A target maximum atomic spin moment of 2.720 μB, with a tolerance of 0.020 μB, is set for VMnSbAs (P3m1). The required pressure is located by calculations with PBE in VASP 6.6.1. The crystal structures had been relaxed beforehand with PBEsol. No settings other than 0, 2, 4 and 6 GPa can be used for runs.

The search is started at 0 GPa, where 2.775 μB is obtained. The first run was made at one end of the available settings, and its value was too high. Only settings on one side remain, so 2 GPa was run next. It gave 2.689 μB. No setting gives a result within the tolerance. The target of 2.720 μB lies between the results for the neighbouring settings 0 GPa and 2 GPa, but neither is close enough. The closest is 2 GPa, with 2.689 μB. A straight line between the two results reaches 2.720 μB at about 1.3 GPa.